Which pressure gives LiZnP (half-Heusler) a minimum direct gap of 2.072 eV, to within 0.040 eV? Runs with WC in PySCF 2.15.1 settle the question. The crystal structures were relaxed with r2SCAN before these calculations. Only the settings 0, 3, 6, 9 and 12 GPa are available for runs.

The first run, at 6 GPa, gives 1.901 eV. The value is below the target. A single run gives no direction, so you try 12 GPa next and get 2.231 eV. A linear estimate from the last two runs points to about 9.1 GPa. You take the closest setting, 9 GPa, and get 2.076 eV. That meets the target within the tolerance. The search ends here, after three runs.

For reference, the table below repeats each run from this section in the order in which it was performed.

| pressure (GPa) | minimum direct gap (eV) |
|---|---|
| 6 | 1.901 |
| 12 | 2.231 |
| 9 | 2.076 |